The task is to find, among 12 crystals of space group P4/mmm, one whose Young's modulus equals 207.3 GPa within 10.0 GPa. Each candidate is calculated in turn with SIESTA 5.4.2 at the vdW-DF-cx level. Earlier calculations have given the volume per atom for every candidate. These values are collected below.

```
candidate	volume per atom (Å³)
TiVN2	9.03
TiPbSO2	15.24
Sc2AlGaN4	10.36
Sc2AlInN4	11.15
YPbPS	24.12
Ca2SeS	24.27
VGa	13.77
YPbPTe	28.17
KLaSn2O6	13.85
Na2BrF	21.46
RbSr3AsSe2	35.89
Li2SnPb	21.42
```

For crystals of space group P4/mmm, a lower Young's modulus has mostly been found together with a larger volume per atom in earlier results, and candidates are chosen on this basis. For Ca2SeS, the first candidate, a Young's modulus of 94.5 GPa is calculated. As the value lies below the target, TiPbSO2 is selected, having a smaller volume per atom of 15.24 Å³. It gives 177.2 GPa. A straight line through the last two results puts the target at a volume per atom of about 11.95 Å³. Of the candidates left, Sc2AlInN4 comes nearest, at 11.15 Å³. It gives 333.3 GPa. By a straight line through the last two points, the target lies near a volume per atom of 14.45 Å³. KLaSn2O6, with 13.85 Å³, comes closest and gives 212.8 GPa. This is the crystal that was sought, and the search ends after four runs.